Determination of the pressure that yields a target mean nearest-neighbour distance in SiGe2SnO8 (Imm2)

For SiGe2SnO8 (Imm2), the pressure is sought that yields a mean nearest-neighbour distance of 1.845 Å, with a tolerance of 0.001 Å. Answers are obtained from rigid-ion Morse calculations carried out with LAMMPS. The set of settings at which runs were possible comprises 0, 4, 8 and 12 GPa and no others.

A first calculation is made at 0 GPa, giving 1.852 Å.

The current value is too high. As pressure usually brings the atoms closer together, the appropriate next setting is 4 GPa, for which the calculation returned 1.846 Å. This falls within the tolerance, and the search is accordingly concluded.